# Finding the pressure that gives SnPb2Se3 (P-3m1) a set density

Using CP2K 2026.2 with PBE, we change the pressure for SnPb2Se3 (P-3m1) until its density lies within 0.03 g/cm³ of 7.37 g/cm³. The available settings are 0, 1, 2, 3 and 4 GPa, and no others.

Starting point: 0 GPa, giving 7.23 g/cm³. So far the result is too low, and pressure raises the density. The search therefore moves to 1 GPa and obtains 7.38 g/cm³. That meets the target 7.37 g/cm³ within the tolerance. Search complete after two runs. For exactly 7.37 g/cm³, interpolation between the runs suggests about 0.93 GPa.